The task is to find, among 12 crystals of space group C2 that contain sulfur, a crystal with a volume per atom of 30.37 Å³, within 0.40 Å³. Each candidate is calculated in turn with PBEsol in VASP.

The table below gives the known mean atomic mass of each candidate.

```
candidate,mean atomic mass (u)
ZnHgPbS3,94.89
K2Hg3Ge2S8,72.11
K2Hg3Pb2S8,90.06
K2Hg3Sn2S8,78.26
Li2In2Te3S,82.30
Si2GeS6,35.68
Li2Ga2TeS3,47.14
K2Hg3Si2S8,66.17
AlGaCu2Se2S2,55.73
In2Ag2Te3S,107.53
Cu6HS2Cl,48.19
Sc2Cu2SeS3,49.02
```

Earlier results for crystals of space group C2 that contain sulfur show that those with a higher mean atomic mass mostly have a larger volume per atom. We use this to guide the choice. We start with K2Hg3Si2S8, whose volume per atom comes out as 25.06 Å³. With the result below the target, the next choice is K2Hg3Pb2S8, which has a higher mean atomic mass of 90.06 u. Its result is 28.44 Å³. Linear estimate from the last two results: a mean atomic mass of about 103.70 u. The nearest remaining candidate is In2Ag2Te3S, with 107.53 u, and it gives 30.42 Å³. That matches the target of 30.37 Å³, so this is the crystal we were looking for, found after three runs.